I searched for the pressure that gives Li2S (antifluorite) a minimum direct gap of 6.788 eV, accepting a deviation of 0.020 eV. All runs used G0W0@PBE with VASP. The geometries used here come from an earlier relaxation with PBEsol. No settings other than 0, 5, 10, 15 and 20 GPa can be used for the runs.

At 5 GPa, the calculation gives 6.612 eV. Because the result is too low and the trend is not yet known, I ran a second calculation at 0 GPa. The result was 6.072 eV. Since the previous step went the wrong way, 10 GPa was tried next and gave 6.798 eV. This agrees with 6.788 eV within the tolerance, so no further runs are needed. Exactly 6.788 eV would be expected at about 9.73 GPa, by interpolation between the runs.